The target is a formation energy of -0.50 eV/atom, with a tolerance of 0.06 eV/atom. The candidates are 12 crystals of space group Cm. The formation energy comes from LDA calculations in VASP, one crystal at a time.

Below is the volume per atom for every candidate. These values were calculated earlier.

| candidate | volume per atom (Å³) |
|---|---|
| Ge2Sb2Se3S2 | 23.5 |
| AlGaIn2O6 | 11.0 |
| TaNb3C2N2 | 12.4 |
| Al2Ga3P5 | 19.9 |
| Ge2BiSbTe5 | 30.1 |
| ZrHf5C3N3 | 11.7 |
| Ga2B3P3N2 | 11.8 |
| Al4Cd2Se5S3 | 20.8 |
| TaNb5P6 | 15.4 |
| GeSnTe2 | 27.9 |
| Ba2Sn2Te3Se3 | 32.8 |
| Ga2Cd3SnO8 | 12.5 |

Earlier results for crystals of space group Cm show that a larger volume per atom mostly goes with a higher formation energy. This guides the choice of candidates.

The search starts with TaNb3C2N2. The result is -0.91 eV/atom. Too low. Al2Ga3P5 is chosen next for its larger volume per atom of 19.9 Å³. The result is -0.49 eV/atom. This crystal is the one sought. The search ends.